Finding the pressure that gives WS3 (P6/mmm) a target volume per atom

The target here is a volume per atom of 26.547 Å³ for WS3 (P6/mmm), accepted within 0.090 Å³. Runs at different values of the pressure are calculated with PBEsol in VASP 6.6.1 until one meets it. Calculations are possible at 0, 2, 4 and 6 GPa. Settings in between these values are not covered.

The search starts at 0 GPa, where the result is 27.270 Å³.

So far the value is too high. It is known that pressure lowers the volume per atom, and this points to 2 GPa as the next setting. The run there returns 26.597 Å³. This result is within the tolerance, so the search ends here.